Among 12 sheets that contain oxygen, one with an electron affinity of 5.4 eV, within 0.2 eV, was sought. Each candidate was calculated in turn with PBE+D3(BJ) in the unnamed plane-wave code.

For each candidate the mean nearest-neighbour distance was known from earlier calculations, as listed in the following table.

| candidate | form | mean nearest-neighbour distance (Å) |
|---|---|---|
| Sn2PbO3 | 2 layers | 2.221 |
| Bi2S2O | 2 layers | 2.504 |
| WMoO4 | single layer | 2.031 |
| MgSn2O3 | single layer | 2.117 |
| Nb2O5 | single layer | 1.838 |
| CdMoTeO6 | single layer | 1.874 |
| HgSO4 | 2 layers | 1.607 |
| Au2SO4 | 4 layers | 1.665 |
| LuBiS2O | single layer | 2.446 |
| NbI2O | 2 layers | 2.344 |
| NiO2 | 3 layers | 1.878 |
| PbO | 3 layers | 2.255 |

Previous results for sheets that contain oxygen indicated that the electron affinity mostly fell as the mean nearest-neighbour distance rose, those with a larger mean nearest-neighbour distance having a smaller electron affinity. The search followed this.

The first candidate was NiO2, with an electron affinity of 7.0 eV. The value was above the target. A larger mean nearest-neighbour distance was needed, and PbO, at 2.255 Å, gave 2.5 eV. A straight line through the last two results put the target at a mean nearest-neighbour distance of about 2.012 Å. Of the candidates left, WMoO4 came nearest, at 2.031 Å, and gave 5.3 eV. This crystal met the target within the tolerance, so the search ended here.